# Search for a target formation energy among crystals of space group P2_13 that contain oxygen

The aim is to find, among 8 crystals of space group P2_13 that contain oxygen, one with a formation energy of −2.429 eV/atom to within 0.030 eV/atom. Candidates are calculated one after another using PBE+U in VASP.

Each candidate's volume per atom, from earlier calculations, appears in the table below.

```
candidate  volume per atom (Å³)
CrTlSiO4                   18.1
Cs2RbCoO3                  27.1
Cs2RbFeO3                  27.6
MnSiO4                     17.8
CsRb2CrO3                  25.5
Rb3CrO3                    25.2
CsMnBO3                    16.7
Cs2KCrO3                   26.5
```

Among crystals of space group P2_13 that contain oxygen, a larger volume per atom has mostly gone with a higher formation energy in earlier results. The choice of candidate follows this.

The first candidate is MnSiO4, with a calculated formation energy of −2.205 eV/atom.

Because the last result is too high, CsMnBO3 is chosen next for its smaller volume per atom, 16.7 Å³. It yields −2.414 eV/atom.

With this value inside the tolerance, the search is complete after two runs.